The question is: what biaxial strain in the (0001) plane brings the volume per atom of WP (WC type) to 13.74 Å³, to within 0.06 Å³? The calculations use PBEsol in VASP 6.6.1. The available settings are -3, -1.5, 0, +1.5 and +3 %. Values between them cannot be run.

The first run, at 0 %, gives 14.28 Å³. The next run uses -1.5 % and gives 14.00 Å³. This choice follows from two facts: the value so far is too high, and stretching a crystal usually gives it more volume.

A straight line through the last two runs reaches the target at about -2.9 %. The nearest available setting is -3 %, and it gives 13.73 Å³. No further runs are needed, because this value is within the tolerance. In total, the search took three runs.